Our question: which of 9 crystals that contain indium has a Debye temperature of 189.1 K, within 10.0 K? We calculate the Debye temperature for one candidate at a time, with r2SCAN in VASP. Each candidate's mean atomic mass is known in advance. The table gives it:

```
candidate     structure  mean atomic mass (u)
AlInP2            P-4m2                    51
AgInTe2           P-4m2                   119
Sc2InN3          I4/mmm                    41
GaInAs2             R3m                    84
In3AsP2            Imm2                    80
ScIn3N4           Pm-3m                    56
In2CdSnAs2P2       Fmm2                    84
In4Sb3P            Pmm2                   107
GaInAs2          P4/mmm                    84
```

Here a rule from crystals that contain indium helps. As the mean atomic mass goes up, the Debye temperature mostly goes down in these crystals. We choose accordingly. We begin with ScIn3N4. Its calculated Debye temperature is 560.1 K. Since the value exceeds the target, the next candidate should have a higher mean atomic mass. This is AgInTe2, at 119 u, which yields 161.1 K. From a straight line through the last two results, we expect the target near a mean atomic mass of 115 u. Among those left, In4Sb3P is nearest, with 107 u. There we get 221.3 K. The search is over, and it found no match. Keep in mind what the rule told us. The wanted mean atomic mass lies between 107 u and 119 u. Every untried candidate falls outside this range. For reference, AgInTe2 gave the closest result, 161.1 K.